### Search among crystals of two elements for a specified volume per atom

For 9 crystals of two elements, the task is to find one whose volume per atom equals 36.567 Å³ within 0.900 Å³, by calculating the volume per atom of single candidates in the unnamed code with rVV10.

The mean atomic mass of each candidate is already known and is listed below.

| candidate | structure | mean atomic mass (u) |
|---|---|---|
| CuSn | NiAs type | 91.13 |
| CO2 | Pa-3 | 14.67 |
| GeI2 | R-3m | 108.81 |
| Si7C9 | Pmm2 | 19.04 |
| Al2Co | CdI2 type | 37.63 |
| SnF4 | C2/c | 38.94 |
| CdI2 | P3m1 | 122.07 |
| FeCl2 | CdI2 type | 42.25 |
| ZnS | P6_222 | 48.72 |

Among crystals of two elements, a higher mean atomic mass has mostly been found together with a larger volume per atom in earlier results, and the search is guided accordingly.

Starting with FeCl2, a value of 20.994 Å³ was obtained. Being below the target, the result points to a higher mean atomic mass. For GeI2 (mean atomic mass 108.81 u), the calculation gave 36.761 Å³. This is within the tolerance of the target, so this crystal is the one sought, and the search was ended after two runs.